### Finding the biaxial strain in the (010) plane that gives Co4Ni2Ru (Cm) the wanted net spin moment per atom

The question here is what biaxial strain in the (010) plane brings the net spin moment per atom of Co4Ni2Ru (Cm) to 1.103 μB, to within 0.007 μB. Calculations with PBEsol in GPAW answer it. The runs are limited to the following settings: -1.6, -0.8, 0, +0.8 and +1.6 %.

Run 1 at 0 % comes out at 1.042 μB.
The value is below the target, but one run says nothing about the slope. A second run at −0.8 % gives 1.006 μB.
The last two runs, joined by a straight line, hit the target at roughly +1.36 %. +1.6 % is the nearest setting I can use, and it gives 1.100 μB.
Good enough. The search ends here, after three runs in total.